### Adjusting the pressure to set the lattice parameter a of AgPtRu2 (P3m1)

The target is a lattice parameter a of 2.6942 Å for AgPtRu2 (P3m1), with a tolerance of 0.0020 Å. We vary the pressure and calculate each setting with PBEsol in Quantum ESPRESSO. Keep in mind that calculations can be run only at 0, 4, 8 and 12 GPa, so the answer has to be one of these settings.

The search begins at 0 GPa, with a result of 2.7281 Å. The result so far is too high, and pressure usually shortens the lattice parameters. On that basis the search continues with 4 GPa, which returns 2.7157 Å. The last two points, joined by a straight line, suggest about 10.9 GPa. We take the nearest available setting, 12 GPa, which gives 2.6932 Å. The result lies within the tolerance, which completes the search after three runs.